The target is a Debye temperature of 222.76 K, with a tolerance of 6.00 K. We compute candidates from 10 crystals that contain lithium one after the other, using PBEsol in GPAW 26.7.0. The mean atomic mass is already known for every candidate. The table lists it:

| candidate | structure | mean atomic mass (u) |
|---|---|---|
| Li3Ag | P6_3/mmc | 32 |
| Li2LuBiS4 | C2/m | 66 |
| Li3NbS4 | P-43m | 30 |
| LiBiPCl | Pmn2_1 | 71 |
| LiGaGe | half-Heusler | 50 |
| LiAlS2 | P3m1 | 25 |
| Li2CdSiS4 | I-42m | 35 |
| Li2S | antifluorite | 15 |
| NaLiCu2Se2 | P4mm | 52 |
| LiIn3P2Te2 | P-4m2 | 84 |

Among crystals that contain lithium, a higher mean atomic mass has mostly gone together with a lower Debye temperature in earlier results, and the search makes use of this. The search opens with LiIn3P2Te2. Its Debye temperature is 196.70 K. The result lies below the target. We move to a lower mean atomic mass and choose LiBiPCl (71 u), which yields 222.48 K. We accept LiBiPCl, which gives 222.48 K and thus meets the target after two runs.